**Candidates with a given elastic constant C44 from crystals of space group R-3m**

Among 11 crystals of space group R-3m, one with an elastic constant C44 within 1.0 GPa of 38.2 GPa is sought. Calculations with PBE+D3(BJ) in the unnamed plane-wave code are run for one candidate at a time. Earlier calculations give the formation energy for every candidate, as listed here.

```
candidate  formation energy (eV/atom)
Bi2Te3                         -0.232
MnPbI4                         -0.828
CdCl2                          -1.210
CdPbI4                         -0.894
MgCl2                          -2.014
Sb2Se3                         -0.272
V2Mo2O11                       -1.995
ZnPbI4                         -0.817
Sb2Te3                         -0.126
In2Te3                         -0.249
Nb2Mo2O11                      -2.270
```

Within crystals of space group R-3m, earlier results point to a higher elastic constant C44 for those with a higher formation energy, in most cases. This serves as a guide in the search. The first candidate is Bi2Te3, and its elastic constant C44 comes out as 33.8 GPa. With the result too low, Sb2Te3 follows, having a higher formation energy of -0.126 eV/atom. It gives 38.9 GPa. Here the search is complete. This is the crystal that matches 38.2 GPa.